**Finding a crystal with a given minimum direct gap among crystals that contain silicon**

Here the question is which of 13 crystals that contain silicon reaches a minimum direct gap of 5.944 eV within 0.200 eV, answered by calculating one candidate at a time with HSE06@PBE in GPAW 26.7.0. Prior to computing the properties, each structure was relaxed with PBEsol.

The mean atomic mass is already known for every candidate and is listed below.

\begin{tabular}{lr}
\hline
candidate & mean atomic mass (u) \\
\hline
Li4Cd2SiGeO8 (Pm) & 30 \\
Si2Ge3SnN8 (Imm2) & 36 \\
In2Si2O7 (C2/m) & 36 \\
Cd4SiSnO8 (C2/m) & 52 \\
LaLuSi2O7 (C2) & 44 \\
Ba6SiGeO10 (I-42m) & 60 \\
Si3SnO8 (P-4) & 28 \\
HfSi2Ge3N8 (C2) & 40 \\
KAlSiO4 (P6\_3) & 23 \\
ZnSiCS (P3m1) & 34 \\
BaGaSiH (P3m1) & 59 \\
SiO2 (C2) & 20 \\
SiPb6O8 (P6\_3mc) & 93 \\
\hline
\end{tabular}

Earlier results for crystals that contain silicon show that those with a higher mean atomic mass mostly have a smaller minimum direct gap. This trend guided the choice of candidates.

To begin, Cd4SiSnO8 is taken, giving a minimum direct gap of 1.810 eV.

Since the value falls short, a candidate with a lower mean atomic mass comes next. That is SiO2 (20 u), which gives 7.488 eV.

Too high. A crystal with a higher mean atomic mass is chosen, Si2Ge3SnN8 (36 u), and gives 3.524 eV.

A linear estimate from the last two results places the target near a mean atomic mass of 26 u, so Si3SnO8, at 28 u the closest among those left, is calculated next. It yields 5.812 eV.

This crystal is therefore the one sought, and the search ends here.